# Searching crystals that contain fluorine for a chosen Young's modulus

The question: which of 9 crystals that contain fluorine has a Young's modulus of 38 GPa, within 4 GPa? The Young's modulus is calculated with PBE+D3(BJ) in VASP 6.6.1, for one candidate at a time.

From earlier calculations we have the formation energy of all candidates. The table lists them.

```
candidate	structure	formation energy (eV/atom)
CuAuO4F2	C2	-0.48
MgAgF3	cubic perovskite	-2.51
MoAsF	R3m	-0.82
ZrHfCl4F4	P2	-2.77
NaMgF3	cubic perovskite	-3.26
TaPF8	Cmmm	-2.53
BiAsF10	P4/m	-1.85
KMgF3	cubic perovskite	-3.37
LiMgF3	cubic perovskite	-3.14
```

For crystals that contain fluorine, earlier results link formation energy and Young's modulus. Where the formation energy is higher, the Young's modulus is mostly lower. That steers the search. We begin with MoAsF. It gives 79 GPa. A higher formation energy should bring the value down. So we try CuAuO4F2, at -0.48 eV/atom. The result is 36 GPa. This is the crystal we were looking for.